### Matching a required elastic constant C11 within a set of crystals that contain scandium

Calculations with PET-OMat-S in UPET were run on one candidate at a time to find which of 13 crystals that contain scandium had an elastic constant C11 of 170.54 GPa, within 9.00 GPa. Earlier calculations had already given mean nearest-neighbour distance for every candidate. These values are listed below.

| candidate | structure | mean nearest-neighbour distance (Å) |
|---|---|---|
| LaScGaN3 | P3m1 | 2.296 |
| ScIn2N3 | P-3m1 | 2.309 |
| ScS | NiAs type | 2.633 |
| Sc6Cr2CN | Fm-3m | 2.419 |
| CaSc2GeO6 | Fm-3m | 2.212 |
| ScTiO3 | cubic perovskite | 2.084 |
| Sc3AlCu2 | P4/mmm | 2.823 |
| Li2ScTiRh4 | R-3m | 2.585 |
| ScAl5N6 | P3m1 | 1.921 |
| ScGa2N3 | P3m1 | 1.992 |
| LaScH4 | R-3m | 2.150 |
| LuScGaAu | F-43m | 3.002 |
| Sc5AlN6 | P31m | 2.065 |

Candidates were picked using a trend seen in earlier results for crystals that contain scandium, where those with a larger mean nearest-neighbour distance mostly showed a lower elastic constant C11.

The first candidate was ScIn2N3, with an elastic constant C11 of 327.71 GPa. To bring the value down toward the target, Sc3AlCu2 was taken next for its larger mean nearest-neighbour distance of 2.823 Å. The result was 114.73 GPa. The last two results, joined by a straight line, suggested a mean nearest-neighbour distance of about 2.688 Å. The next run was therefore for ScS, at 2.633 Å, and gave 135.14 GPa. The value was too low. The search moved to a smaller mean nearest-neighbour distance with Sc6Cr2CN (2.419 Å), which gave 170.82 GPa. With a result within the tolerance around the target of 170.54 GPa, this crystal was taken as the match after four runs.